Calculations with LAK in VASP are used to find, among 15 crystals that contain molybdenum, a crystal whose volume per atom equals 16.39 Å³ to within 0.20 Å³. Only one candidate is calculated at a time.

The table below summarizes the mean atomic mass of each candidate, which does not need to be calculated.

| candidate | mean atomic mass (u) |
|---|---|
| WMo (CsCl type) | 140 |
| MoP (NiAs type) | 63 |
| TiCo3Ir3Mo (P-4m2) | 112 |
| Mo3Ge (Pm-3n) | 90 |
| TiMoSiC3 (P3m1) | 35 |
| NbMo3 (Immm) | 95 |
| TiMo3 (Immm) | 84 |
| TiMo (Cmmm) | 72 |
| W2Mo2Si7Ge (P4mm) | 69 |
| ZrMoN2 (P-6m2) | 54 |
| Al5Mo3 (P4/mmm) | 53 |
| CdMoSiO6 (P312) | 37 |
| Ba2WMoO6 (Fm-3m) | 65 |
| NbCr2MoN2 (P4mm) | 53 |
| WMoN2 (P-6m2) | 77 |

Earlier results for crystals that contain molybdenum show that those with a higher mean atomic mass mostly have a larger volume per atom. This was used to guide the choice of candidates.

1. Starting with WMoN2, a value of 10.27 Å³ is obtained.
2. With the result below the target, WMo is selected next for its higher mean atomic mass of 140 u. This yields 16.40 Å³.

This crystal is thus the one sought, and no further candidates were calculated. In total, two runs were made.